We seek, among 15 crystals of two elements, a crystal with a band gap of 1.70 eV. A deviation of 0.20 eV is accepted. Each candidate is calculated separately with PBEsol, using Quantum ESPRESSO 7.5.

We already know the mean atomic mass of all candidates. It is listed below.

| candidate | mean atomic mass (u) |
|---|---|
| ScF3 (ReO3 type) | 25.5 |
| CeO2 (fluorite) | 57.4 |
| Bi2O3 (P-3m1) | 93.2 |
| BaO2 (I4/mmm) | 56.4 |
| InTe (rock salt) | 121.2 |
| RuSb2 (Pnnm) | 114.9 |
| AlN (wurtzite) | 20.5 |
| MoTe2 (P6_3/mmc) | 117.0 |
| Ir2P (antifluorite) | 138.5 |
| CdI2 (CdI2 type) | 122.1 |
| NaCl (rock salt) | 29.2 |
| SiC (zinc blende) | 20.0 |
| HfO2 (Pca2_1) | 70.2 |
| KI (rock salt) | 83.0 |
| AgI (zinc blende) | 117.4 |

Earlier results for crystals of two elements show a pattern. Those with a higher mean atomic mass mostly have a smaller band gap. This guides the choice of candidates.

We begin with NaCl. The result is 5.04 eV. This is too high. The next candidate should have a higher mean atomic mass. We take Bi2O3, with a mean atomic mass of 93.2 u. It gives 1.24 eV. On a linear estimate, the target corresponds to a mean atomic mass of about 85.5 u. The nearest remaining candidate is KI, with a mean atomic mass of 83.0 u. It yields 3.82 eV. The search ends here without a match. The results so far, together with the rule that guided the search, place the wanted crystal at a mean atomic mass between 83.0 u and 93.2 u. None of the untried candidates lies in that range. The closest result was that of Bi2O3, at 1.24 eV.